### Finding a crystal with a chosen Young's modulus among crystals of space group Pm that contain germanium

This section records a search among 10 crystals of space group Pm that contain germanium for one with a Young's modulus of 238.2 GPa, with a tolerance of 5.0 GPa. Candidates are calculated one after another with MACE-MPA-0 using MACE. The table below gives the formation energy of each candidate, taken from earlier calculations.

```
candidate	formation energy (eV/atom)
Ni2PtRuSi2Ge2	-0.4355
CoNi2AuGe4	-0.1638
NiPdIr2SiGe3	-0.4100
VPdPt2Si2Ge2	-0.4487
CoPdPt2Si2Ge2	-0.5208
ZrHfSiGe	-0.8022
Ni6Pd2Si7Ge	-0.4778
HfCoSiGe	-0.3814
Nb2W2Si7Ge	-0.3845
Zr3HfSi3Ge	-0.8777
```

Earlier results for crystals of space group Pm that contain germanium show that those with a higher formation energy mostly have a lower Young's modulus. This trend, which holds for crystals of space group Pm that contain germanium, guides the choice of candidates.

The search starts with ZrHfSiGe, which gives 227.3 GPa. This is too low, so the next candidate has a lower formation energy: Zr3HfSi3Ge, with -0.8777 eV/atom. It gives 239.5 GPa. The crystal sought has therefore been found, after two runs.